Using PET-OMAD-S in UPET 0.3.1, we look for the strain along [001] under uniaxial stress at which the mean nearest-neighbour distance of C (diamond) comes to 1.536 Å, with a tolerance of 0.001 Å. For this question, the available settings are -0.8, 0, +0.8 and +1.6 %, and we cannot compute any values in between.

The search starts at +1.6 %, where the result is 1.545 Å. The current value is too high, and stretching a crystal usually moves its atoms apart. The next setting is therefore +0.8 %. It returns 1.542 Å. A linear estimate from the last two points puts the target at about −0.80 %. The closest setting available is −0.8 %, and it yields 1.536 Å. This lies within the tolerance of the target, so the search ends after three runs.